### Locating the biaxial strain in the (0001) plane at which SrCaF4 (R-3m) attains a target maximum zone-centre phonon frequency without LO shift

The aim is to find the biaxial strain in the (0001) plane that brings the maximum zone-centre phonon frequency without LO shift of SrCaF4 (R-3m) to 320.7 cm⁻¹ with a tolerance of 0.5 cm⁻¹. Calculations are carried out at the PET-OMAD-S level in UPET. The search is restricted to the discrete settings -1.5, 0, +1.5 and +3 %.

A first run is performed at -1.5 % and gives 312.6 cm⁻¹.

The starting setting lay at the end of the available range and produced a value that was too low. Only settings on one side are thus admissible, and 0 %, tested next, gives 320.6 cm⁻¹.

The target is reproduced within the tolerance, and the search terminates at this point.